### Matching a target volume per atom across crystals that contain iodine

Among 16 crystals that contain iodine, we look for one with a volume per atom of 30.872 Å³ within 0.800 Å³. PET-MAD-S 1.6 calculations in UPET 0.3.1 handle one candidate after the other. Below, we list the mean atomic mass that is already known for each candidate.

| candidate | structure | mean atomic mass (u) |
|---|---|---|
| CsPbI2Br | P4/mmm | 135 |
| Sn2INF4 | Pmmm | 57 |
| LaSc2S4I | P4/mmm | 60 |
| Li4AgI5 | R-3m | 77 |
| Ba2MgI2Cl4 | I4/mmm | 77 |
| Ba2IBrF2 | P4mm | 87 |
| Na3LiI4 | R-3m | 73 |
| InI | CsCl type | 121 |
| TlGeI3 | Cmcm | 132 |
| Ca3AsI3 | Pm-3m | 82 |
| Cs2SnPbI6 | P4/mmm | 135 |
| NaCaLaI6 | P312 | 107 |
| Rb2CdI4 | I4/mmm | 113 |
| NaI | CsCl type | 75 |
| Cs2AuSbI6 | P4/mmm | 135 |
| Cs2Pb2I3F3 | Pmm2 | 112 |

Among crystals that contain iodine, a higher mean atomic mass mostly goes with a larger volume per atom, according to earlier results. The search uses this to pick candidates.

For NaI, the first candidate, the calculation yields 32.221 Å³.

To bring the value down, the next candidate is LaSc2S4I, with a lower mean atomic mass of 60 u. It gives 31.013 Å³.

With this result inside the tolerance, the search is complete.